A crystal with a surface energy of 1.2 J/m², within 0.1 J/m², is sought among 9 films that contain indium. One candidate at a time is calculated with MACE-MPA-0 in MACE. The mean nearest-neighbour distance of each candidate is known from earlier calculations. The values are listed below.

```
candidate,crystal structure,film,mean nearest-neighbour distance (Å)
In2SbAs(11-20),R3m,4.5 Å,2.68
GaIn2As2P(010),Imm2,8.3 Å,2.53
InRh(110),CsCl type,6.8 Å,2.76
Al3InAs4(100),I4/mmm,5.4 Å,2.61
GaInO3(0001),R-3,9.5 Å,2.01
InAlN2(110),I-42d,9.9 Å,1.93
GaInP2(11-20),R3m,6.1 Å,2.40
AlIn2SbAs2(11-20),P3m1,6.6 Å,2.58
AlInP2(010),Cm,6.0 Å,2.40
```

For films that contain indium, earlier results link the mean nearest-neighbour distance to the surface energy. Those with a larger mean nearest-neighbour distance mostly have a lower surface energy. The search makes use of this trend.

1. Candidate 1 is GaIn2As2P(010). Its surface energy is 0.5 J/m².
2. The result is below the target. A smaller mean nearest-neighbour distance is chosen next: InAlN2(110), with 1.93 Å, which gives 1.7 J/m².
3. The result is above the target. A larger mean nearest-neighbour distance is chosen next: GaInP2(11-20), with 2.40 Å, which gives 0.6 J/m².
4. Too low a result calls for a smaller mean nearest-neighbour distance. The candidate GaInO3(0001), at 2.01 Å, gives 1.2 J/m².

This crystal is the one that was sought. Its value matches the target of 1.2 J/m² within the tolerance.